Search over strain along [100] under uniaxial stress for a target band gap of SiGe3O8 (Immm)

Calculations with GPAW 26.7.0 at the PBE level are used to find the strain along [100] under uniaxial stress at which SiGe3O8 (Immm) has a band gap of 1.819 eV ± 0.020 eV. Runs exist for -3.6, -2.4, -1.2 and 0 % only. Other settings are not covered.

At -1.2 %, the first calculation yields 1.960 eV. The value is above the target, and the direction of change is not yet known. A second run at 0 % gives 1.828 eV. The result matches 1.819 eV within the tolerance. The search ends after two runs.